### Search among crystals of space group I4/mmm for a set band gap

Task: find which of 8 crystals of space group I4/mmm has a band gap of 2.85 eV, within 0.10 eV. The band gap is calculated for one candidate at a time, with LDA in GPAW 26.7.0. Geometry relaxation was done with a different method, HSE06, before these calculations.

For every candidate, the mean atomic mass is known in advance. It is given below.

```
candidate      mean atomic mass (u)
Ca2PbO4                        50.2
Ca2ZrO4                        33.6
Ba2HfSe4                      109.9
Ca2SnO4                        37.6
Ca2HfO4                        46.1
HfPb2Se4                      129.8
Ca4Bi2O                        84.9
Ba4ZrHfTi2O12                  55.3
```

For crystals of space group I4/mmm, earlier results show a trend: those with a higher mean atomic mass mostly have a smaller band gap. The search uses this.

We start with Ba2HfSe4. Result: 0.39 eV.

The result is below target. We move to a lower mean atomic mass and pick Ca2SnO4 (37.6 u). Result: 2.91 eV.

This is the crystal in question, and the search is done.